Finding a wanted Debye temperature among crystals of four elements

This search asks which of 14 crystals of four elements has a Debye temperature of 491.2 K to within 20.0 K. Candidates are calculated one by one with PET-MAD-S 1.6, using UPET.

The volume per atom of each candidate is known from previous calculations and is given in the table.

| candidate | structure | volume per atom (Å³) |
|---|---|---|
| TaNbAsN | Cm | 13.97 |
| TiNb2CN2 | I4/mmm | 10.68 |
| Al2In2BiAs3 | Pm | 27.77 |
| Ta2NbV2C5 | Cm | 10.36 |
| Ga3In2BSb6 | P3m1 | 29.01 |
| AlIn4As4P | R3m | 26.72 |
| SrLa2P2Cl2 | Cc | 26.79 |
| MgZn3HgTe5 | R3m | 30.86 |
| ZrTi2Nb2N5 | R3m | 10.56 |
| Ti4TaC2N3 | R3m | 10.02 |
| TaVIn2O8 | Amm2 | 14.17 |
| VWPC | R3m | 12.00 |
| Ta2Nb2As3P | P1 | 17.07 |
| In3AsPN | P3m1 | 22.90 |

For crystals of four elements, earlier results suggest that as the volume per atom rises, the Debye temperature tends to fall. That helps in choosing which candidate to try. The first candidate is Ti4TaC2N3, and its Debye temperature comes out as 718.7 K. This is too high, so we go to a crystal with a larger volume per atom: In3AsPN, whose volume per atom is 22.90 Å³. It gives 274.9 K. Linear estimation from the last two results points to a volume per atom of about 16.62 Å³. Next is Ta2Nb2As3P, closest at 17.07 Å³, giving 400.5 K. A linear estimate from the last two results places the target near a volume per atom of 12.86 Å³. The closest remaining candidate is VWPC, with 12.00 Å³. It gives 481.2 K. So this is the crystal that matches the target of 491.2 K, and the search ends.